# Crystals of two elements screened for a given density

This search went through 11 crystals of two elements to find one with a density of 13.3 g/cm³, within 0.5 g/cm³, with the density obtained for each candidate in turn from PET-OMat-S calculations in UPET 0.3.1. The following table lists the mean atomic mass, already known for each candidate.

```
candidate   structure  mean atomic mass (u)
PdPt3      Cu3Au type                 172.9
CrFe2            Fmmm                  54.6
Ti3O5            C2/m                  27.9
RhW         CsCl type                 143.4
TaPd3      Cu3Au type                 125.1
VP2            P6/mmm                  37.6
Ni3Pt      Cu3Au type                  92.8
Si7C               Pm                  26.1
Fe2Ni            Immm                  56.8
GaPt3          I4/mcm                 163.7
FeSb        NiAs type                  88.8
```

We used a trend seen in earlier results for crystals of two elements: a higher mean atomic mass mostly went with a higher density.

1. We started with Ti3O5, which gave 4.2 g/cm³.
2. The result was below the target, and we moved to a higher mean atomic mass with TaPd3 (125.1 u), which gave 13.2 g/cm³.

With this result close enough to 13.3 g/cm³, the search among the crystals was complete.